Finding the biaxial strain in its plane that gives VClO (single layer) a chosen film height

This example asks at which biaxial strain in its plane the film height of VClO (single layer) equals 5.10 Å, to within 0.01 Å. We answer it by calculations in VASP with r2SCAN. Calculations are available only at the following settings: 0, +1.2, +2.4 and +4.8 %.

At 0 %, the first calculation gives 5.23 Å.

Since the first run already sat at one end of the range of settings and its value was too high, the remaining candidates all lie on one side of it. Of these, +1.2 % comes next, and it gives 5.17 Å.

A linear estimate from the last two runs puts the target at about +2.6 %. The nearest setting we can use is +2.4 %, and it gives 5.10 Å.

That is close enough to 5.10 Å, and the search stops after three runs.